# Selecting from crystals that contain barium a crystal with a wanted density of states near the Fermi level

Problem: 12 crystals that contain barium are candidates for a density of states near the Fermi level of 0.643 states/eV per atom, within 0.020 states/eV per atom. We calculate them one by one with r2SCAN in GPAW 26.7.0. Structures: relaxed with PBEsol before the calculations reported here.

The table below lists the mean atomic mass of each candidate, known in advance.

\begin{tabular}{lrr}
\hline
candidate & structure & mean atomic mass (u) \\
\hline
BaNi2SbAs & I4mm & 90.3 \\
Ba2Hf2SiCl5 & Immm & 83.7 \\
BaFe2AsP & I4mm & 71.0 \\
Ba2SrRuS6 & R-3 & 65.6 \\
Ba2SrRuO6 & R-3 & 55.9 \\
BaCu2AsP & I4mm & 74.1 \\
Ba2TaRuO6 & Fm-3m & 65.3 \\
BaNi2As2 & I4/mmm & 80.9 \\
BaZrNbPbO6 & Pmm2 & 62.5 \\
BaLaFe2O6 & Fm-3m & 48.4 \\
BaYFeCuO5 & P4mm & 47.3 \\
BaHg & CsCl type & 169.0 \\
\hline
\end{tabular}

Earlier results for crystals that contain barium show that a higher mean atomic mass mostly goes with a higher density of states near the Fermi level. This guides the choice.

We start with BaFe2AsP: 0.546 states/eV per atom. To bring the value up, we choose a higher mean atomic mass. Ba2Hf2SiCl5 has 83.7 u and gives 0.262 states/eV per atom. With Ba2Hf2SiCl5, the result departs from the target despite the rule of thumb. Mean atomic mass is therefore not everything, and we proceed. To bring the value up, we choose a higher mean atomic mass. BaHg has 169.0 u and gives 0.664 states/eV per atom. The result is above the target, so we move to a lower mean atomic mass and take BaNi2SbAs, at 90.3 u. Result: 0.657 states/eV per atom. This is the crystal sought, found after four runs.